At which pressure does the volume per atom of HfTi2Pb3O9 (Cmmm) reach 12.29 Å³, within 0.03 Å³? Calculations with PBEsol in VASP 6.6.1 answer this. No settings other than 0, 2, 4, 6 and 8 GPa are available for runs.

First run at 0 GPa: 12.70 Å³. The current value is too high. It is known that pressure lowers the volume per atom. The next setting is therefore 2 GPa, giving 12.56 Å³. A straight line through the last two runs reaches the target at about 5.9 GPa. The nearest available setting, 6 GPa, gives 12.30 Å³. This is within the tolerance. The search is complete after three runs.

The runs, in the order in which they were carried out, are as follows.

```
pressure (GPa),volume per atom (Å³)
0,12.70
2,12.56
6,12.30
```